The aim of this part of the work was to locate the biaxial strain in the (0001) plane for which the strain normal to the plane of KCd4P3 (R-3m) equals -2.48 % within a tolerance of 0.20 %. The calculations were carried out with PBEsol in the unnamed plane-wave code. Since runs are possible only at -3, -1.5, +1.5 and +3 %, the answer is restricted to these values.

At -1.5 %, the initial run gives 1.15 %. It is known that a crystal that is stretched in a plane usually gets thinner across it. As the current result was too high, this pointed to +1.5 % as the next setting, and the run there gave -1.33 %. A straight line through the last two results reaches the target at about +2.9 %. The nearest available setting is +3 %, which gives -2.53 %. This value lies within the tolerance, so the search was complete after three runs.